## Setting the pressure to get the target volume per atom for YAlO3 (cubic perovskite)

To see where the volume per atom of YAlO3 (cubic perovskite) comes to 9.774 Å³ within 0.020 Å³, I varied the pressure and calculated each case with r2SCAN in VASP 6.6.1. Any run I do has to be at one of 0, 2.5, 5 and 7.5 GPa, as no other settings are possible.

I began with 0 GPa, which gave 9.976 Å³. The value so far was too high. Since pressure lowers the volume per atom, I knew which side to go to, and the next run at 5 GPa gave 9.765 Å³. That falls within the tolerance, so I did not need further runs. It took two runs in all.